The substitution energy of point defects in crystals that contain silicon: a screening study

MACE-MPA-0 calculations in MACE, done one candidate at a time, are used to find which of 13 point defects in crystals that contain silicon has a substitution energy within 0.100 eV of 3.512 eV.

The following table collects the change in volume per atom of the candidates, as obtained in earlier calculations.

\begin{tabular}{lrrr}
\hline
candidate & crystal structure & defect & change in volume (\%) \\
\hline
SiGe4 & R3m & Ga-doped, cell of 30 atoms & 0.1 \\
HfTiSi2 & Pmc2\_1 & Mn-doped, cell of 32 atoms & -0.1 \\
NbSiC2 & P6\_3mc & Ga-doped, cell of 32 atoms & 0.3 \\
Si2GeN4 & Imma & S-doped, cell of 28 atoms & 5.2 \\
Ni2PtIrSi4 & Pm & Ag-doped, cell of 32 atoms & 2.1 \\
Si14GeSn & P-42m & Ga-doped, cell of 32 atoms & 0.8 \\
Y3SiBrN4 & P-43m & Sc-doped, cell of 36 atoms & -1.1 \\
CoNiSi2 & Pmc2\_1 & Ga-doped, cell of 32 atoms & 0.9 \\
V3Si & Pm-3n & Fe-doped, cell of 32 atoms & -0.9 \\
Mg4SiGeO8 & Ima2 & Na-doped, cell of 28 atoms & 2.5 \\
SiGe6C & P3m1 & P-doped, cell of 32 atoms & -1.3 \\
SiC & wurtzite & As-doped, +1.5\% biaxial strain in the (0001) plane, cell of 36 atoms & 1.9 \\
Si4GeSnN8 & Pm & Al-doped, cell of 28 atoms & 1.5 \\
\hline
\end{tabular}

For point defects in crystals that contain silicon, earlier results suggest that the substitution energy is mostly higher where the change in volume per atom is larger. We use this as a guide. Mn-doped HfTiSi2 is the first candidate. Its result is 1.641 eV. Because the last result is too low, the next choice is Na-doped Mg4SiGeO8, a crystal with a larger change in volume per atom (2.5 %). It gives 3.525 eV. The result is within the tolerance, so this is the crystal we were looking for.